For Ba2CuHgO4 (P4/mmm), the biaxial strain in the (001) plane is varied until the volume per atom comes to 16.4 Å³ within 0.1 Å³. Method: LDA, program: the unnamed code. Runs are possible only at the following settings: -3, -1.5, 0, +1.5 and +3 %.

The search begins at +3 %, which gives 17.6 Å³. Result so far: too high. It is known that stretching a crystal usually gives it more volume. Accordingly, 0 % was run next and gave 17.0 Å³. The last two runs, joined by a straight line, put the target near −3.0 %. At −3 %, the nearest available setting, 16.4 Å³ is obtained. This falls within the tolerance, so no further settings were tried.